The aim here is to find at which share of Mg replaced by Cd the volume per atom of MgSe (zinc blende) comes to 28.3 Å³, within 0.1 Å³. I answer this with PBEsol calculations in VASP 6.6.1. Calculations can be carried out only at the following settings: 0, 25, 50, 75 and 100 %.

My first run used 25 % and gave a value of 26.6 Å³.

The result is too low, but one point cannot show the direction of change, so I added a run at 75 %. This gave 27.7 Å³.

The last step moved in the right direction but not far enough, so I went on to 100 %, which gave 28.2 Å³.

The result agrees with the target within the tolerance, and the search was complete after three runs.